The goal is a c-axis product of resistivity and mean free path of 9.121 ×10⁻¹⁶ Ω m² for W (bcc), give or take 0.040 ×10⁻¹⁶ Ω m². The question is what biaxial strain in the (111) plane gets there. We use r2SCAN calculations in the unnamed code to find out. Runs were possible at a fixed set of settings only. These were -2, -1, +1 and +2 %.

We start at -2 %. The result is 8.334 ×10⁻¹⁶ Ω m². The first run sat at one end of the range of settings, and its value was too low. That leaves only settings on one side. The next run uses +1 %. It gives 8.989 ×10⁻¹⁶ Ω m². Fitting a straight line to the last two runs gives about +1.6 %. So the next run is at +2 %. It gives 9.135 ×10⁻¹⁶ Ω m². This is close enough. At +2 %, the value is 9.135 ×10⁻¹⁶ Ω m². The search took three runs.

For reference, the table shows each run from the search above, in the order they were made.

| strain (%) | c-axis product of resistivity and mean free path (×10⁻¹⁶ Ω m²) |
|---|---|
| -2 | 8.334 |
| 1 | 8.989 |
| 2 | 9.135 |